# Minimum direct gap across crystals of three elements

Which of 12 crystals of three elements has a minimum direct gap of 0.483 eV, within 0.100 eV? Candidates are calculated one at a time with PBE in SIESTA. From earlier runs, the formation energy of each candidate is as follows.

```
candidate             formation energy (eV/atom)
ZnCd4Te5 (Imm2)                            -0.39
Cs5ICl4 (P4/mmm)                           -2.07
Mg5HgTe6 (P3m1)                            -0.76
VCoSi (half-Heusler)                       -0.53
ZnCdSe2 (P3m1)                             -0.60
CaMg7Ge4 (P-43m)                           -0.31
MgAl2S4 (spinel)                           -1.32
AsPO4 (Cmcm)                               -1.54
MgBe3O4 (P3m1)                             -2.51
MgZnTe2 (P3m1)                             -0.60
Sr2FeH6 (Fm-3m)                            -0.60
InCu7O4 (C2/m)                             -0.39
```

Guiding the choice: in earlier results for crystals of three elements, those with a higher formation energy mostly had a smaller minimum direct gap.

The search starts with MgBe3O4, whose minimum direct gap comes out at 4.561 eV.

Too high. Next is ZnCd4Te5, which has a higher formation energy (-0.39 eV/atom), giving 0.676 eV.

Above target, so the next pick is CaMg7Ge4, whose formation energy, -0.31 eV/atom, is higher. Result: 0.421 eV.

Found it. This crystal meets the tolerance after three runs.